TASK calculations with GPAW 26.7.0 locate the strain along [100] under uniaxial stress giving GaCuTe2 (I-42d) a band gap of 1.10 eV (tolerance 0.01 eV). All crystal structures had been relaxed with HSE06 prior to these calculations. Calculations are available only at -1.5, 0, +1.5 and +3 %.

At 0 %, the result is 1.08 eV. The result lies below the target. To find the direction, we calculate at -1.5 % and obtain 1.10 eV. The result lies within tolerance, so the search stops after two runs.